The hunt through crystals of three elements for a given mean nearest-neighbour distance

Among 9 crystals of three elements, we look for one whose mean nearest-neighbour distance is 2.186 Å, give or take 0.020 Å, using PBEsol in VASP to calculate one candidate after another.

For each candidate, the table below gives its mean atomic mass, which is known beforehand.

```
candidate  structure  mean atomic mass (u)
CrWO6         P4/mmm                    41
HfTaNi2       P4/mmm                   119
LuCuSn        P6_3mc                   119
Ti6AgIr         Pm-3                    73
HfPt7Si8          Pm                   111
AlIn4N5       I4/mmm                    56
AlNi2As       Pmc2_1                    55
HfFeB          P-62m                    82
Zn5HgS6           Pm                    60
```

Among crystals of three elements, a higher mean atomic mass has mostly gone with a larger mean nearest-neighbour distance in earlier results, and the search uses this to pick candidates. First up is Ti6AgIr, which gives 2.533 Å. The value is above the target, so the next choice is CrWO6, with a lower mean atomic mass of 41 u, and it gives 1.834 Å. A straight line through the last two results puts the target at a mean atomic mass of about 57 u. Of the crystals left, AlIn4N5 comes nearest, at 56 u, and gives 2.184 Å. That is close enough to the target to end the search, after three runs, with this crystal.